The question is which biaxial strain in the (001) plane gives CoPd (P4/mmm) a density of 10.141 g/cm³, with a tolerance of 0.010 g/cm³. MACE-MPA-0 calculations in MACE settle it. Runs are restricted to -1, 0, +1 and +2 %, and the search is confined to these settings.

First, 0 %: the run gives 10.238 g/cm³.

It is known that stretching a crystal usually lowers its density. Because the current value is too high, the next run used +2 % and obtained 10.052 g/cm³.

A linear estimate puts the target at roughly +1.0 %, so the next run is at +1 %, the closest setting. It gives 10.147 g/cm³.

That result is within the tolerance, and the search stops after three runs.